### Finding the pressure that gives Na2La2SbCl5 (I4/mmm) a desired volume per atom

We next determine the pressure that gives Na2La2SbCl5 (I4/mmm) a volume per atom of 33.05 Å³, within 0.10 Å³, through a series of rev-vdW-DF2 calculations in Quantum ESPRESSO. Runs are available at 0, 0.5, 1 and 2 GPa and at no other settings.

A first run at 1 GPa returns 32.24 Å³. The value so far is too low. Since pressure lowers the volume per atom, the next run moved to 0 GPa, which gave 33.98 Å³. A straight line through the last two runs reaches the target at about 0.53 GPa. The nearest available setting is 0.5 GPa, which gives 33.08 Å³. This meets the target of 33.05 Å³ within the tolerance, which concludes the search.